My goal was a mean nearest-neighbour distance of 2.5947 Å for In2SeS (single layer), within 0.0007 Å, by adjusting the strain along the line at right angles to a shortest lattice vector under uniaxial stress. I did the calculations in MACE at the MACE-MPA-0 level. I can't choose the setting freely. The runs can be done at 0, +1, +2 and +4 % and at no other values.

The first calculation was at 0 %. It came out at 2.5901 Å. The last result was too low, and since stretching a crystal usually moves its atoms apart, +1 % was the sensible next setting. That run gave 2.5946 Å. That falls within the tolerance, so I did not need further runs. It took two runs in all.